A search of crystals that contain caesium for a prescribed elastic constant C11

Among 8 crystals that contain caesium, we seek a crystal whose elastic constant C11 equals 50 GPa to within 2 GPa. Candidates are calculated one after the other with PET-OMat-S, using UPET. Values of the mean nearest-neighbour distance are available for every candidate from prior calculations. They are given in the table.

| candidate | structure | mean nearest-neighbour distance (Å) |
|---|---|---|
| CsRe2P2 | I4/mmm | 2.6833 |
| CsYCr2O6 | P4/mmm | 2.0936 |
| CsPbCl3 | cubic perovskite | 3.1047 |
| Cs2Mg2BiSb | P4mm | 3.2895 |
| Cs2Ba3Sr3 | R3m | 4.4078 |
| CsLiBrCl | P4/nmm | 2.7249 |
| Cs2LuAuI6 | P4/mmm | 3.1541 |
| Cs2GePbCl6 | P4/mmm | 2.9405 |

For crystals that contain caesium, previous calculations indicate that the elastic constant C11 is mostly lower where the mean nearest-neighbour distance is larger. The candidates are selected on this basis. The first calculation, for Cs2Mg2BiSb, yields an elastic constant C11 of 39 GPa. This is too low, so a crystal with a smaller mean nearest-neighbour distance is taken next: Cs2LuAuI6, with a mean nearest-neighbour distance of 3.1541 Å. It gives 39 GPa. Being below the target, the result points to a crystal with a smaller mean nearest-neighbour distance. For Cs2GePbCl6, with 2.9405 Å, the calculation gives 50 GPa. This crystal is therefore the one sought, and the search ends.